To determine the biaxial strain in the (010) plane at which BaSn2PbS4 (C2/m) attains a band gap of 1.00 eV, within 0.01 eV, a series of r2SCAN calculations was carried out in GPAW. Before the calculations, the structures were relaxed with PBEsol. Calculations are available only at 0, +0.5, +1 and +1.5 %, so the search is confined to these settings.

The search begins at +0.5 %, where the value is 1.04 eV.

The value is too high, but the direction of the required change is not yet known. A calculation at 0 % gives 0.97 eV.

Between 0 % and +0.5 %, two adjacent settings among those available, the result passes through the target of 1.00 eV without either one falling within the tolerance. Of these, 0 % is closer, at 0.97 eV, and linear interpolation suggests the target would be met at about +0.21 %.